The biaxial strain in the (11-20) plane is varied until the in-plane stress of CdS (wurtzite) lies within 0.3 GPa of -1.5 GPa. The in-plane stress is obtained with Stillinger-Weber in LAMMPS 22 Jul 2025. Only the settings -2.4, -1.2, +1.2 and +2.4 % are available for calculation.

The search starts at -2.4 %, which gives -3.4 GPa. The search has so far given a value that is too low. We used the fact that more stretching needs more tensile stress to choose the next setting. That setting is +1.2 %. The result is 1.5 GPa. A linear estimate from the last two runs places the target near -1.0 %. The run at -1.2 %, the nearest available setting, gives -1.7 GPa. The deviation from -1.5 GPa is within the tolerance. In total, the search took three runs.